# Finding the biaxial strain in the (001) plane that gives K2TiHgTe4 (I-42m) a chosen minimum direct gap

At what biaxial strain in the (001) plane does the minimum direct gap of K2TiHgTe4 (I-42m) come to 1.358 eV, within 0.010 eV? Calculations with mBJ in VASP answer this. For the geometry, we relied on structures that had already been relaxed with PBE. The available settings are limited to -4.5, -3, -1.5 and 0 %.

We start at 0 % and get 1.632 eV.

The value from the first run, made at one end of the range of settings, is too high. The remaining candidates all lie on one side of it. Taking −1.5 % next, we get 1.546 eV.

From a straight line through the previous two runs, the estimate is about −4.8 %. The next run is at −4.5 %, as near to it as we can get, giving 1.351 eV.

The result is close enough to the target, so we are done after three runs.